## Finding a target effective electron mass among crystals of space group P1 that contain oxygen

We calculate the effective electron mass of 13 crystals of space group P1 that contain oxygen one after another, with r2SCAN in VASP 6.6.1, until one lands within 0.1 mₑ of 1.6 mₑ. From earlier calculations, the candidates have the following band gaps:

```
candidate       band gap (eV)
Li4Al3GaO8                5.3
ZrTiSi2N4O2               3.1
CaMgGe4O10                3.3
AlInPO5                   3.5
Mg3ZnCd2O6                1.8
ZrHf2SnO8                 4.2
Li8SeS3O16                5.6
SiGeO4                    5.1
MgZnCd2O4                 1.0
SiGe3N4O2                 3.9
CdSiGeSnO7                3.0
ScInSiGeO7                4.0
Zn3CdSi2Ge2O12            3.2
```

Earlier results for crystals of space group P1 that contain oxygen show a trend: the band gaps and effective electron masses mostly rise together. This trend steers the choice of the next candidate.

The candidate AlInPO5 goes first and gives 1.1 mₑ. The value is too low. Next comes ZrHf2SnO8, with a larger band gap of 4.2 eV, and it gives 1.4 mₑ. From a straight line through the last two points, the target falls at a band gap of about 4.7 eV. We take SiGeO4 (5.1 eV), the nearest one left, and get 0.6 mₑ. The result for SiGeO4 moves away from the target, against the rule of thumb, so the band gap does not decide everything. Since the value is too low, we choose Li8SeS3O16, whose band gap is larger at 5.6 eV. Its result is 1.6 mₑ. This crystal is the one the search looks for, and the search ends after four runs.